The task in this exercise is to find the biaxial strain in the (0001) plane that brings the in-plane stress of SiGe2Sn (P6_3mc) to 0.8 GPa, to within 0.2 GPa, using GFN1-xTB as implemented in tblite. Calculations are available only at the following settings: -1.6, -0.8, +0.8 and +1.6 %.

A first calculation at −0.8 % returns −0.9 GPa. Recall that more stretching needs more tensile stress. The value so far being too low, the next run takes +1.6 %, and the result is 1.7 GPa.

Fitting a straight line to the last two results puts the target at roughly +0.77 %. Running at +0.8 %, the nearest setting, gives 0.9 GPa. Here the result meets the target within the tolerance, and the search is complete after three runs.